### Adjusting the strain along [001] under uniaxial stress to reach a required volume per atom of ZnCdTe2 (P-4m2)

At which strain along [001] under uniaxial stress does the volume per atom of ZnCdTe2 (P-4m2) come to 32.793 Å³, within 0.010 Å³? This was determined from PBE calculations in VASP. Calculations can be carried out at -1.6, -0.8, 0, +0.8 and +1.6 % only.

The first run, at 0 %, gives 32.758 Å³. The value so far is too low. Since stretching a crystal usually gives it more volume, the next run uses +1.6 %, which gives 32.892 Å³.

The results at 0 % and +1.6 % bracket the target. A run at +0.8 %, between the two, yields 32.824 Å³. The closest result is 32.824 Å³, obtained with +0.8 %, and it is still outside the tolerance. The target of 32.793 Å³ lies between the results for 0 % and +0.8 %, which are neighbouring settings, so no further setting can be tried. Linear interpolation gives about +0.42 % as the point where the target would be reached.

The runs are summarized in the following table, in chronological order.

```
strain (%),volume per atom (Å³)
0,32.758
1.6,32.892
0.8,32.824
```